Among 14 crystals that contain hafnium, we seek one with a density of states near the Fermi level of 0.83 states/eV per atom (within 0.03 states/eV per atom). Candidates are calculated singly, with LDA in GPAW, until one meets this.

Earlier calculations give the volume per atom for every candidate, as set out in the following table.

\begin{tabular}{lr}
\hline
candidate & volume per atom (Å³) \\
\hline
HfGeN2 (P4/mmm) & 11.319 \\
HfTiSi3Ge (C2) & 14.951 \\
HfZnCu2 (Heusler) & 13.619 \\
HfTaNbC3 (P3m1) & 11.130 \\
ZrHf (CsCl type) & 20.756 \\
HfInRh2 (Heusler) & 16.055 \\
HfTaC (P3m1) & 14.309 \\
Hf2Be2AlSb (P-6m2) & 15.643 \\
HfSiGe2 (P-4m2) & 23.748 \\
Hf3Co3Si2Ge (P-6) & 13.908 \\
HfRh (CsCl type) & 16.496 \\
HfTa2C3 (Immm) & 11.084 \\
Zr2HfWSi4 (Pm) & 15.859 \\
HfTiSi2 (Pmmm) & 15.228 \\
\hline
\end{tabular}

Among crystals that contain hafnium, a larger volume per atom has mostly gone together with a higher density of states near the Fermi level in earlier results, and this is used to choose among the candidates. We start with Hf2Be2AlSb. Its density of states near the Fermi level is 0.16 states/eV per atom. As the result lies below the target, the next choice is ZrHf, with a larger volume per atom of 20.756 Å³. It gives 1.60 states/eV per atom. The result is above the target. We therefore move to a smaller volume per atom and take HfInRh2 (16.055 Å³), which gives 0.83 states/eV per atom. This is the crystal that was sought, so the search stops after three runs.